Search among films with (10-10) faces for a specified electron affinity

The aim of this search is to identify, among 11 films with (10-10) faces, one whose electron affinity equals 3.26 eV to within 0.06 eV. Each candidate was calculated individually with VASP at the LAK level. The structures employed here were taken from earlier relaxations performed with PBEsol.

Each candidate's band gap is already known from earlier calculations, and the values are tabulated as follows.

\begin{tabular}{lrrr}
\hline
candidate & crystal structure & film & band gap (eV) \\
\hline
Sn3Te2Se(10-10) & P-3m1 & 15.1 Å & 0.2 \\
MgO(10-10) & wurtzite & 14.3 Å & 3.4 \\
Li2ZrF6(10-10) & P-31m & 17.2 Å & 7.5 \\
ZnSe(10-10) & wurtzite & 13.8 Å & 2.5 \\
BaP2C(10-10) & R-3m & 9.0 Å & 1.1 \\
PbSnS2(10-10) & R-3m & 7.1 Å & 1.1 \\
AlP(10-10) & wurtzite & 13.4 Å & 2.4 \\
Al6SbAs3P2(10-10) & P31m & 18.1 Å & 2.0 \\
GaN(10-10) & wurtzite & 11.0 Å & 2.1 \\
Ge(10-10) & P6\_3/mmc & 13.8 Å, H-capped & 1.0 \\
SiO2(10-10) & P3\_121 & 10.0 Å & 4.5 \\
\hline
\end{tabular}

For films with (10-10) faces, earlier calculations indicate that the electron affinity is mostly smaller where the band gap is larger. This relation informed the order in which candidates were examined. The first candidate is AlP(10-10), for which the electron affinity comes out at 3.71 eV. Since the result is too high, a candidate with a larger band gap was selected, namely MgO(10-10) (3.4 eV), which gives 2.35 eV. The last two results, connected by a straight line, point to a band gap of around 2.7 eV. Of those remaining, ZnSe(10-10) lies nearest at 2.5 eV and yields 3.46 eV. After three runs, the search was stopped without a match. On the basis of the results obtained and the rule used to guide the search, the crystal sought should have a band gap between 2.5 eV and 3.4 eV, but none of the untried candidates falls within this range. The closest value found was that of ZnSe(10-10), at 3.46 eV.